The pressure at which TaO2 (P4_2/mnm) reaches a chosen lattice parameter a

The question was at which pressure the lattice parameter a of TaO2 (P4_2/mnm) comes to 4.9369 Å, within 0.0020 Å. I answered it by calculations with PBEsol in VASP 6.6.1. Only the settings 0, 3, 6 and 9 GPa can be run, and no values in between.

At 0 GPa, the first calculation gave 4.9548 Å. It is known that pressure usually shortens the lattice parameters. As the value was too high, the next run used 6 GPa, and the result was 4.9228 Å. Drawing a straight line through the last two results, one arrives at about 3.4 GPa. The closest setting available is 3 GPa, and it gave 4.9382 Å. As this is within the tolerance, no further runs were needed. The search took three runs in total.